Which of the crystals of space group R32 reaches the wanted band gap

This search goes through 8 crystals of space group R32 until one reaches a band gap of 1.663 eV within 0.100 eV. Calculations use PBEsol+D3 in GPAW 26.7.0, one candidate at a time. The geometries used here were relaxed with r2SCAN in a separate step. The mean atomic mass of each candidate is already known:

```
candidate,mean atomic mass (u)
AlGaO3,28.94
RbZn2BCl2O3,38.44
RbZn2BO3F2,34.78
RbZn2BH2O3,30.78
Au5Sn,183.93
CdSnO3,55.82
ZnSnO3,46.42
RbZn2BBr2O3,48.32
```

For crystals of space group R32, earlier results link a higher mean atomic mass to a smaller band gap in most cases. This trend guides which candidate is tried next.

1. The search begins with ZnSnO3, whose band gap is 1.161 eV.
2. Too low. The next candidate, RbZn2BH2O3, has a lower mean atomic mass of 30.78 u and gives 4.122 eV.
3. That is too high, so a crystal with a higher mean atomic mass comes next: RbZn2BCl2O3, with a mean atomic mass of 38.44 u. It gives 3.795 eV.

The search ends here without a match. The results so far and the search rule put the wanted crystal at a mean atomic mass between 38.44 u and 46.42 u, but none of the untried candidates falls in that range. The closest result was that of ZnSnO3, at 1.161 eV.